The aim was to identify, among 17 crystals that contain hafnium, a crystal whose density equals 7.023 g/cm³ to within 0.300 g/cm³. Calculations at the SevenNet-l3i5 level were run with SevenNet for one candidate at a time. The mean atomic mass, already known for each candidate, is listed in the following table.

```
candidate,mean atomic mass (u)
Zr2HfTiN2 (Pm),72.80
Hf3TiN4 (Pm-3m),79.92
HfTi3O8 (P2/m),37.51
Hf2SN2 (P6_3/mmc),83.41
HfAl2Cu2SnO8 (Imm2),43.30
HfSiGeSnO8 (Imm2),43.83
ZrHfTiNbO8 (P2),44.87
Hf5AlSiC3 (R3m),98.36
HfTi3O8 (Pm),37.51
HfTiW2Mo2 (Imm2),130.99
Zr3Hf3O2 (P321),105.14
Hf2N (rutile),123.66
Zr3HfN4 (Pm-3m),63.52
HfTi2TaO8 (P-4m2),48.60
BaSrHf2O6 (Amm2),67.79
Zr3HfO8 (P1),48.35
Hf2SiGeO8 (I-4m2),48.81
```

Earlier results for crystals that contain hafnium show that those with a higher mean atomic mass mostly have a higher density. This is used to guide the choice of candidates. The first candidate was Hf5AlSiC3, for which a density of 10.485 g/cm³ was obtained. Since the last result was too high, a candidate with a lower mean atomic mass was taken. For Zr3HfN4 (63.52 u), 8.706 g/cm³ was obtained. The value exceeds the target. Accordingly, HfSiGeSnO8, whose mean atomic mass is lower at 43.83 u, was calculated next and yielded 6.789 g/cm³. This crystal is therefore the one that was sought, and the search is ended.